Screening crystals of space group R3 that contain nitrogen for a chosen band gap

The question is which of 15 crystals of space group R3 that contain nitrogen has a band gap of 2.8 eV, within 0.1 eV. The band gap is calculated with r2SCAN in VASP 6.6.1, one candidate at a time. Earlier calculations give the volume per atom of each candidate, as listed in the table below.

```
candidate	volume per atom (Å³)
Sc2Ga3InN6	13.1
Zr3Si3N8	11.8
Ge4P5N3	14.0
TaWMoN3	10.4
Ga5InN6	12.1
Ga5BN6	10.3
ScGa5N6	11.9
ZrHf3Mo2N6	11.4
GaIn5N6	14.9
Zr3Ge3N8	12.8
Zr3Sn3N8	15.5
In5BN6	13.4
Ge4P7N	16.6
Ga2BN3	9.4
Al5InN6	11.2
```

For crystals of space group R3 that contain nitrogen, earlier results show that a larger volume per atom mostly goes with a smaller band gap, and this guides the choice.

1. The search starts with Ga5InN6, which gives 1.7 eV.
2. The result is too low, which points to a smaller volume per atom. The next candidate is therefore TaWMoN3, with a volume per atom of 10.4 Å³, and it gives 0.0 eV.
3. The rule of thumb fails for TaWMoN3, whose result moved away from the target, so more than the volume per atom is at work. The search goes on. Since the result is too low, Ga2BN3 is taken next, with its smaller volume per atom of 9.4 Å³. It gives 3.0 eV.
4. A straight line through the last two results puts the target at a volume per atom of about 9.5 Å³. Of the crystals left, Ga5BN6 comes nearest, at 10.3 Å³, and gives 2.8 eV.

This crystal matches the target, and the search ends here.